## A search among crystals that contain titanium for a target density

The aim is to identify which of 14 crystals that contain titanium has a density of 7.18 g/cm³, to within 0.30 g/cm³. The density is calculated with OFR2 in VASP 6.6.1, one candidate at a time. Each candidate is listed below together with its mean atomic mass, which is already known.

| candidate | mean atomic mass (u) |
|---|---|
| SrTiO3 (cubic perovskite) | 36.7 |
| Ti3Ta3SiGe2 (P-62m) | 95.5 |
| TiN (WC type) | 30.9 |
| ScTi5 (P-62m) | 47.4 |
| TiAl5Ir (P4/mmm) | 53.6 |
| Hf2TiN (Cmmm) | 104.7 |
| BaTiO3 (R3m) | 46.6 |
| TiAl5Cu (P4/mmm) | 35.2 |
| Ti2Si (P-62m) | 41.3 |
| Hf2TiTaN2 (Amm2) | 102.3 |
| Zr3Ti3SiGe2 (P-62m) | 65.6 |
| HfTi2VN4 (Pmm2) | 47.6 |
| HfTi2MoN4 (Pmm2) | 53.3 |
| Ti3VAl2N2 (P3m1) | 34.6 |

In selecting candidates, use is made of the observation, based on earlier results for crystals that contain titanium, that a higher mean atomic mass is mostly associated with a higher density.

The search begins with TiAl5Cu, for which the calculation gives 3.76 g/cm³. To raise the result, a candidate with a higher mean atomic mass is selected, namely Zr3Ti3SiGe2 (65.6 u). It yields 6.17 g/cm³. The result is below the target, which points to a crystal with a higher mean atomic mass. For Ti3Ta3SiGe2, with a mean atomic mass of 95.5 u, the value obtained is 10.01 g/cm³. None of the untried candidates has a mean atomic mass between 65.6 u and 95.5 u, which is the range that the results and the guiding rule indicate for the wanted crystal. The search is therefore closed without a result. The nearest value obtained was 6.17 g/cm³, for Zr3Ti3SiGe2.